Using VASP and PBEsol, the formation energy of 12 crystals of space group C2/m is calculated candidate by candidate until one reaches -0.64 eV/atom within 0.10 eV/atom. For each candidate, the volume per atom from earlier calculations is listed here.

| candidate | volume per atom (Å³) |
|---|---|
| Mg4HfTiO8 | 11.2 |
| In5Sn | 25.8 |
| ZrTi5N6 | 9.8 |
| TiMo3C4 | 10.1 |
| HgGeO3 | 12.2 |
| TiZnO3 | 11.5 |
| SiGe3 | 22.0 |
| SrCaCo4As4 | 16.5 |
| Y2Si2O7 | 13.0 |
| SiSnPb | 27.2 |
| Ni2AsP | 13.0 |
| Nb5Ag3 | 17.3 |

Here we rely on earlier results for crystals of space group C2/m, in which a larger volume per atom mostly goes together with a higher formation energy.

For TiZnO3, the first candidate, the result is -2.39 eV/atom. Too low, then. Next is SiGe3, whose volume per atom of 22.0 Å³ is larger, and it yields 0.02 eV/atom. A straight line through the last two results puts the target at a volume per atom of about 19.1 Å³. Of the remaining candidates, Nb5Ag3 (17.3 Å³) comes nearest and gives 0.29 eV/atom. Contrary to expectation, Nb5Ag3 takes us further from the target, a sign that volume per atom is not all that counts. We continue searching. To bring the result down, the search picks a crystal with a smaller volume per atom: Y2Si2O7 (13.0 Å³). It gives -3.34 eV/atom. The last two results, joined by a straight line, point to a volume per atom of about 16.2 Å³. Nearest among those left is SrCaCo4As4 (16.5 Å³), which yields -0.64 eV/atom. This is the crystal we were looking for, so the search ends.